The density of PtIrSi2 (P2_1/m) as the biaxial strain in the (010) plane is varied

The task is to find the biaxial strain in the (010) plane at which PtIrSi2 (P2_1/m) has a density of 12.434 g/cm³, to within 0.010 g/cm³, using calculations with PET-MAD-S 1.6 in UPET. For this task, the runs have been set up at 0, +0.5, +1 and +1.5 % and at no other settings.

We begin with a run at +1 %, which gives 12.357 g/cm³.
Since the value is too low and stretching a crystal usually lowers its density, there is no need to test settings on the other side. The next run, at +0.5 %, produces 12.427 g/cm³.
Since the value now falls within the tolerance, no further runs are needed, and the search finishes after two runs.